At which share of K replaced by Na does the band gap of K4Br2O (I4/mmm) come to 0.98 eV, within 0.02 eV? This is determined below with PBEsol in VASP. The settings considered here are restricted to 0, 25, 50, 75 and 100 %.

An initial run is made at 100 % and results in 1.99 eV. The first calculation used the setting at one end of the range and gave a value above the target. The search was accordingly restricted to the remaining side, where 75 % yielded 1.30 eV. The change was in the correct direction but insufficient. A run further on, at 50 %, yields 1.14 eV. A straight line through the last two runs reaches the target at about 25 %. The nearest available setting, 25 %, gives 1.05 eV. A linear estimate from the last two runs places the target near 6 %. The closest setting available is 0 %, and it yields 0.99 eV. The result is therefore sufficiently close to the target of 0.98 eV, and no further runs were needed.

For reference, the runs discussed above are collected in the table below in the sequence in which they were carried out.

```
share replaced (%)  band gap (eV)
100                          1.99
75                           1.30
50                           1.14
25                           1.05
0                            0.99
```